### Search among crystals of space group R-3 that contain oxygen by density

Among 8 crystals of space group R-3 that contain oxygen, a crystal with a density of 4.5 g/cm³ within 0.1 g/cm³ is sought. The density is calculated for one candidate at a time, with PBEsol in the unnamed code.

For every candidate, the mean atomic mass is available in advance, as listed here.

<table>
<tr><th>candidate</th><th>mean atomic mass (u)</th></tr>
<tr><td>CaSnO3</td><td>41</td></tr>
<tr><td>CdSnO3</td><td>56</td></tr>
<tr><td>In2O3</td><td>56</td></tr>
<tr><td>TiAlBi2O6</td><td>59</td></tr>
<tr><td>ScAl3O6</td><td>22</td></tr>
<tr><td>KSbO3</td><td>42</td></tr>
<tr><td>Ba2InSbO6</td><td>61</td></tr>
<tr><td>LiAsO3</td><td>26</td></tr>
</table>

Among crystals of space group R-3 that contain oxygen, a higher mean atomic mass has mostly gone with a higher density in earlier results. The choice of candidate is guided by this. The search starts with CdSnO3, which gives 7.1 g/cm³. With the result too high, LiAsO3 is calculated next, as its mean atomic mass of 26 u is lower. The value obtained is 4.5 g/cm³. The target of 4.5 g/cm³ is met, so this is the crystal that was looked for.